The task is to find, among 14 crystals that contain magnesium, a crystal with a formation energy of -0.51 eV/atom, within 0.08 eV/atom. Candidates are calculated one after another with PBEsol in Quantum ESPRESSO. The following table gives the known mean atomic mass of every candidate.

| candidate | structure | mean atomic mass (u) |
|---|---|---|
| Mg2ZnTe3 | I-4m2 | 82.8 |
| MgIn2GeO6 | P4/mmm | 42.3 |
| MgZr2Ti | P4/mmm | 63.7 |
| MgZn2CdSe4 | Cm | 72.9 |
| MgCoO2 | P3m1 | 28.8 |
| MgZnHg2Se4 | I-42m | 100.8 |
| Mg2CrSO8 | Amm2 | 21.7 |
| MgNi3O4 | Pm-3m | 33.0 |
| Mg3Pb5SeS7 | R3m | 88.3 |
| Mg4GaRe | F-43m | 58.9 |
| MgCdNF | P3m1 | 42.4 |
| MgTiPtO4 | Imma | 47.3 |
| Mg4CuAs3 | P-6m2 | 48.2 |
| MgPdTe4 | P2_1/c | 106.9 |

Among crystals that contain magnesium, a higher mean atomic mass has mostly been found together with a higher formation energy in earlier results. The search makes use of this.

We begin with MgTiPtO4, which gives -2.04 eV/atom.

The value is below the target, which points to a higher mean atomic mass. Accordingly, MgZnHg2Se4 (mean atomic mass 100.8 u) is calculated and gives -0.55 eV/atom.

After two runs, MgZnHg2Se4 is found to have -0.55 eV/atom, which meets the target of -0.51 eV/atom.